The question was at which pressure the lattice parameter a of La2LuYO6 (P3m1) reaches 3.775 Å, within 0.002 Å. We answered it with PBE calculations in VASP 6.6.1. The possible settings were 0, 1.5, 3 and 6 GPa, and runs were restricted to these.

Starting at 0 GPa, we obtained 3.794 Å. Because pressure usually shortens the lattice parameters and the last result was too high, the next setting followed directly: 1.5 GPa. Its run gave 3.785 Å. The last two runs, joined by a straight line, pointed to about 3.2 GPa. The next run was at 3 GPa, the nearest available setting, and gave 3.776 Å. That result met the target of 3.775 Å, and no further runs were made.